Aim of this series: the thickness of a film with (0001) faces giving Li3Sb (P6_3/mmc) a minimum direct gap of 1.517 eV within 0.020 eV, found from runs with RPBE+D3 in VASP. We could run the calculations at 4.2, 8.3, 12.5 and 16.7 Å, and at no other settings.

First run at 8.3 Å: 1.378 eV. Since the value was too low and one run gave no direction, the next run was placed at 16.7 Å. Result: 1.530 eV. This result was close enough to the target of 1.517 eV, within the tolerance, and the search was finished.